The task is to find the strain along [001] under uniaxial stress at which NaLiMn2O4 (Pmm2) has a mean nearest-neighbour distance of 2.0089 Å, to within 0.0010 Å. The calculations use SevenNet-0+D3(BJ) in SevenNet 0.13.0. The available settings are -3, -2, -1 and 0 %, and no others can be used for a run.

The first run, at 0 %, gives 2.0238 Å. The value so far is too high. Since stretching a crystal usually moves its atoms apart, the next run uses -2 %, which gives 2.0120 Å.

We moved in the right direction, just not far enough. The next run, at -3 %, gives 2.0063 Å. No available setting meets the target. The neighbouring settings -3 % and -2 % bracket 2.0089 Å, yet neither result is within the tolerance. We keep -3 % as the closest, with 2.0063 Å, and note that a straight line between the two results crosses 2.0089 Å at about -2.5 %.